Calculations with PW91+SOC in FLEUR MaX-R8.1 are used to find out which biaxial strain in the (001) plane brings the minimum direct gap of SnO2 (rutile) to 0.738 eV, to within 0.020 eV. Before these calculations, the crystal structures were relaxed with PBEsol, which is another method. Only a fixed set of settings is available for the runs, namely 0, +1.5, +3 and +4.5 %.

The first run, at 0 %, gives 0.962 eV. Since the first result was too high and it came from the setting at the very end of the range, the search had to move in the only direction left. This led to +1.5 %, which gave 0.838 eV. Drawing a straight line through the last two results puts the target at about +2.7 %. The closest available setting is +3 %, and there the value is 0.734 eV. This result is close enough to the target of 0.738 eV, and the search stops after three runs.